There are 14 crystals that contain aluminium to choose from. The target is a minimum optical phonon frequency of 153.3 cm⁻¹, with a tolerance of 4.0 cm⁻¹. The candidates are calculated one after another with PET-OMAD-S+D3(BJ) in UPET.

We begin with known values. The following table gives the bulk modulus of each candidate from earlier calculations.

| candidate | bulk modulus (GPa) |
|---|---|
| AlCuSi2N4 (I-4) | 235 |
| Al4SbAs3 (P-43m) | 67 |
| Al4GaInN6 (Cm) | 188 |
| AlAgSi2N4 (I-4) | 221 |
| AlGaIn4N6 (P3m1) | 152 |
| Al4InP5 (R3m) | 83 |
| Al3In2As5 (Imm2) | 66 |
| AlBAsN (R3m) | 155 |
| Al5As2P3 (I-4m2) | 81 |
| YSc2AlN4 (Cmmm) | 210 |
| Al4SbAs3 (R3m) | 66 |
| Y2Al3GaN6 (P3m1) | 210 |
| AlAs (wurtzite) | 70 |
| Al2InSbAs2 (I-4m2) | 61 |

Earlier results for crystals that contain aluminium show a trend. Those with a higher bulk modulus mostly have a higher minimum optical phonon frequency. We use this to guide the choice.

For the first run, I chose Al4SbAs3 (R3m). Its calculated minimum optical phonon frequency is 44.5 cm⁻¹. The value lies below the target. A crystal with a higher bulk modulus is therefore next. This is AlCuSi2N4, at 235 GPa. The result is 153.2 cm⁻¹. The result lies within the tolerance. This crystal is the answer, found after two runs.